For ZnCdSeS (Pmm2), the task is to locate the pressure that gives a mean nearest-neighbour distance of 2.4273 Å, with a tolerance of 0.0010 Å. The runs are done with PET-MAD-S 1.6 in UPET 0.3.1. It is worth keeping in mind that the runs are limited to a fixed set of settings, namely 0, 0.5, 1 and 1.5 GPa.

The search begins at 0.5 GPa, where the value is 2.4298 Å. Our current result is too high. We know from physics that pressure usually brings the atoms closer together. This points to 1.5 GPa as the next setting, and the calculation gives 2.4168 Å. Since the results at 0.5 GPa and 1.5 GPa bracket the target, we choose 1 GPa, which lies between them, and obtain 2.4232 Å. At this point the target of 2.4273 Å is bracketed by the neighbouring settings 0.5 GPa and 1 GPa, yet both results still miss the tolerance. The closest result belongs to 0.5 GPa, namely 2.4298 Å. If we join the two results by a straight line, it crosses the target at about 0.69 GPa.